**Search among crystals of three elements for a target formation energy**

Task: find which of 11 crystals of three elements has a formation energy of −0.57 eV/atom, within 0.06 eV/atom. The formation energy is calculated for one candidate at a time with PBEsol in the unnamed plane-wave code. Earlier calculations give the following values of mean nearest-neighbour distance for the candidates.

```json
[
  {"candidate": "Al2CuIr", "structure": "Cmme", "mean nearest-neighbour distance (Å)": 2.54},
  {"candidate": "Cu4SnP10", "structure": "R3m", "mean nearest-neighbour distance (Å)": 2.23},
  {"candidate": "Mg6AgSb", "structure": "Amm2", "mean nearest-neighbour distance (Å)": 2.95},
  {"candidate": "Ti3MoN4", "structure": "Pmmm", "mean nearest-neighbour distance (Å)": 2.09},
  {"candidate": "HfNb2N3", "structure": "C2/m", "mean nearest-neighbour distance (Å)": 2.19},
  {"candidate": "AlGaRu2", "structure": "Heusler", "mean nearest-neighbour distance (Å)": 2.58},
  {"candidate": "NiAg2Sn", "structure": "Pm", "mean nearest-neighbour distance (Å)": 2.69},
  {"candidate": "Pd2SiGe", "structure": "Pmc2_1", "mean nearest-neighbour distance (Å)": 2.45},
  {"candidate": "CdAg5Pb2", "structure": "Pmm2", "mean nearest-neighbour distance (Å)": 2.91},
  {"candidate": "NbCrN2", "structure": "R-3m", "mean nearest-neighbour distance (Å)": 2.08},
  {"candidate": "Ga4Sn3Pb", "structure": "I-42m", "mean nearest-neighbour distance (Å)": 2.83}
]
```

Among crystals of three elements, a larger mean nearest-neighbour distance has mostly gone with a higher formation energy in earlier results, and the search uses this to choose the next candidate.

Starting with HfNb2N3, the calculated formation energy is −1.42 eV/atom. The result is too low. NiAg2Sn, with a larger mean nearest-neighbour distance (2.69 Å), follows and gives 0.01 eV/atom. Fitting a straight line to the last two results gives a mean nearest-neighbour distance near 2.49 Å. Pd2SiGe, with 2.45 Å, is closest among those left and returns −0.55 eV/atom. The search ends here with this crystal. Total: three runs.